# On the strain along [110] under uniaxial stress required for a target Fermi velocity in MgAuSn (half-Heusler)

The question addressed here is at which strain along [110] under uniaxial stress the Fermi velocity of MgAuSn (half-Heusler) equals 9.309 ×10⁵ m/s to within 0.006 ×10⁵ m/s. Calculations with PBE+D3+SOC in GPAW 26.7.0 are used to answer it. The calculations used structures previously relaxed with PBEsol. The available runs are restricted to the settings -1.2, 0, +1.2 and +2.4 %.

The first run, at 0 %, gives 9.407 ×10⁵ m/s.

As the value is too high and its dependence on the setting is not yet known, the next run is placed at +2.4 %. It gives 9.308 ×10⁵ m/s. This lies within the tolerance, and the search is complete after two runs.